Here's a search for the biaxial strain in the (111) plane at which BP (zinc blende) has a band gap of 0.88 eV (tolerance 0.02 eV). All runs are PBEsol, done in VASP 6.6.1. Keep in mind that runs are only possible at -3.6, -2.4, -1.2 and 0 %, so the answer has to be one of those settings.

I started at 0 % and got 1.11 eV. Since the first run used an extreme setting and its value was too high, the search can only move one way from there. The next run, with −1.2 %, gave 1.02 eV. A straight-line fit to the last two runs points to about −3.1 %. The nearest setting is −3.6 %, with a result of 0.69 eV. The linear estimate from the last two runs is about −2.2 %. I used the nearest available setting, −2.4 %, and got 0.88 eV. That's within the tolerance, so the search is done.